The goal is a minimum direct gap of 1.91 eV for NbNO (I4_1md), within 0.01 eV, by adjusting the biaxial strain in the (001) plane. The runs below were done with LAK in VASP. All structures used here come from an earlier relaxation with PBEsol. Only the following settings can be run: -1.5, 0, +1.5 and +3 %.

The first run, at -1.5 %, gives 2.02 eV.

The first run used a setting at one end of the range, and its value came out too high. That leaves only the settings on one side, so the next run uses +1.5 %. It gives 1.90 eV.

This result is close enough to 1.91 eV, and the search ends after two runs.